We search 10 crystals that contain copper for one with a formation energy of -2.39 eV/atom, give or take 0.05 eV/atom, running PBE in CP2K 2026.2 for one candidate at a time. Earlier calculations supply the mean nearest-neighbour distance of the candidates. They appear in the following table.

| candidate | structure | mean nearest-neighbour distance (Å) |
|---|---|---|
| Zr2CoCu | Pm | 2.6635 |
| CoCuSn2 | P-6m2 | 2.5866 |
| In3Cu7 | C2 | 2.6564 |
| Al3CuPt | P3m1 | 2.4960 |
| Al8Cu2PtIr | P422 | 2.5636 |
| CoCuSn2 | Pmn2_1 | 2.6239 |
| GaInCu2O4 | P2/m | 1.9315 |
| MgCuF3 | P2/m | 1.9105 |
| Ga2CoCu | Pmn2_1 | 2.5100 |
| TaCu | R-3m | 2.8006 |

Within crystals that contain copper, earlier results show that a larger mean nearest-neighbour distance mostly means a higher formation energy. The search relies on this rule for these crystals only.

1. First candidate: Al8Cu2PtIr. Its formation energy comes out at -0.42 eV/atom.
2. We need a lower value and turn to MgCuF3, with a smaller mean nearest-neighbour distance of 1.9105 Å. It returns -2.36 eV/atom.

This crystal is the one the search looks for, so it stops here.